For Zr2TiPdSi4 (Pm), the density is to be brought to 5.750 g/cm³, within 0.008 g/cm³, by choice of biaxial strain in the (001) plane. Each run is a calculation with PET-MAD-S 1.6 in UPET 0.3.1. The calculations are restricted to the settings -3.6, -2.4, -1.2 and 0 %.

At -1.2 %, the first run yields 5.697 g/cm³.
The current result is too low. It is known that stretching a crystal usually lowers its density. The search therefore moves to -3.6 %, which yields 5.803 g/cm³.
A line through the last two points meets the target at about -2.4 %. The run at -2.4 %, the nearest setting, yields 5.751 g/cm³.
This meets the target 5.750 g/cm³ within the tolerance. The search ends, having taken three runs.